Target: a minimum direct gap of 1.175 eV, within 0.200 eV, among 12 crystals that contain potassium. Each candidate is calculated separately with HSE06@PBE in GPAW 26.7.0. Structures: relaxed with PBE prior to the calculations reported here.

Candidates and their known mean atomic mass:

| candidate | mean atomic mass (u) |
|---|---|
| KNbSO2 (P4mm) | 39.21 |
| RbKAu6S4 (Cm) | 119.55 |
| KI (CsCl type) | 83.00 |
| K3GaP2 (C2/c) | 41.49 |
| KLaSn2O6 (Amm2) | 51.14 |
| KNbO3 (cubic perovskite) | 36.00 |
| K2Na3Ag3Se4 (Cm) | 65.56 |
| KNaGeAs2 (Ima2) | 56.91 |
| K2Hg3Ge2Te8 (C2) | 123.07 |
| KSrCl3 (P4/mbm) | 46.61 |
| K2PbAs2 (Ibam) | 87.05 |
| K2WO4 (spinel) | 46.58 |

Among crystals that contain potassium, a higher mean atomic mass mostly goes with a smaller minimum direct gap, according to earlier results. The choice of the next candidate follows this trend.

1. The first candidate is K2WO4. Its minimum direct gap comes out as 6.460 eV.
2. Above target, so the next choice is K2Hg3Ge2Te8, with a higher mean atomic mass of 123.07 u. It yields 1.240 eV.

The search is complete after two runs: K2Hg3Ge2Te8 gives 1.240 eV.